**Reaching a set band gap in TiWO5 (Pmc2_1) by changing the strain along [100] under uniaxial stress**

For TiWO5 (Pmc2_1), which strain along [100] under uniaxial stress brings the band gap to 1.809 eV, within 0.010 eV? We calculate it with HSE06, using VASP 6.6.1. Before these calculations, the structures had been relaxed with PBEsol. Any run has to use one of -0.75, 0, +0.75 and +1.5 %. Settings in between are not available.

Run one, at 0 %: 1.880 eV.

That is too high. One run does not tell us which way to go, so we try +1.5 % next and get 1.735 eV.

A straight line through the last two runs reaches the target at about +0.73 %. The nearest available setting is +0.75 %, and it gives 1.808 eV.

The result matches 1.809 eV within the tolerance, which ends the search after three runs.